The aim is to find, among 13 crystals of space group R3, one with a band gap of 3.184 eV (tolerance 0.100 eV). Candidates are calculated one by one using RPBE in SIESTA 5.4.2. Before these calculations, all geometries had been optimised using PBEsol. The table below gives the known mean atomic mass for every candidate.

```
candidate       mean atomic mass (u)
NaLiTaNbO6                     39.98
HfTiCd2O6                      54.72
MgCdGeSnO6                     42.40
MgZn3Si2Sn2O12                 35.30
FeIr3Sn4                      138.42
Mg3ZnSi2Sn2O12                 31.19
Li2TaNbO6                      38.37
AlGa4InP6                      50.54
AlGa2InSe6                     75.51
In3BiO6                        64.94
AlGa2InO6                      37.72
Li2NbBiO6                      41.18
CoIr3Sn4                      138.80
```

Among crystals of space group R3, a higher mean atomic mass has mostly gone with a smaller band gap in earlier results. The search used this as a guide. First candidate: AlGa2InO6, 2.793 eV. As the result falls short of the target, the next candidate has a lower mean atomic mass. Mg3ZnSi2Sn2O12 (31.19 u) yields 3.276 eV. At 3.276 eV, Mg3ZnSi2Sn2O12 is close enough to 3.184 eV, which concludes the search after two runs.